# Screening crystals that contain gallium by estimated Vickers hardness

To identify which of 12 crystals that contain gallium has an estimated Vickers hardness of 5.52 GPa within 0.10 GPa, we calculate the candidates one at a time with PET-OMAD-S in UPET.

The table below lists the formation energy of each candidate from earlier calculations.

| candidate | formation energy (eV/atom) |
|---|---|
| Ga2InP3 (P3m1) | -0.3063 |
| Ga4SbAs3 (I-42m) | -0.2518 |
| Al3Ga3Sb5P (Cm) | -0.1463 |
| Ga3InP4 (I-42m) | -0.3418 |
| Al3Ga2BSb6 (P3m1) | 0.0587 |
| AlGa4P5 (I-4) | -0.4339 |
| Ga7As3N4 (R3m) | -0.1500 |
| AlGa2InAs4 (P-42m) | -0.2967 |
| Al2GaN3 (P3m1) | -1.1821 |
| Ga3In3Sb2AsP3 (Cm) | -0.1653 |
| GaIn4SbAs4 (R3m) | -0.1849 |
| Ga2In2SbP3 (Amm2) | -0.1838 |

Among crystals that contain gallium, a higher formation energy mostly goes with a lower estimated Vickers hardness in earlier results. We use this trend to choose the next candidate.

1. The search begins with Ga2In2SbP3, which yields 4.49 GPa.
2. Being below the target, this points to a crystal with a lower formation energy, and AlGa2InAs4, at -0.2967 eV/atom, yields 4.87 GPa.
3. A linear estimate from the last two points suggests a formation energy near -0.4898 eV/atom. The closest remaining candidate is AlGa4P5, at -0.4339 eV/atom, giving 6.70 GPa.
4. The last two results place the target at a formation energy of about -0.3454 eV/atom on a straight line. Nearest among the remaining crystals is Ga3InP4 (-0.3418 eV/atom), which gave 5.85 GPa.
5. The straight line through the last two results meets the target at a formation energy of about -0.3060 eV/atom, so Ga2InP3, with -0.3063 eV/atom, comes next. It gives 5.53 GPa.

This crystal is the one sought, and the search ends.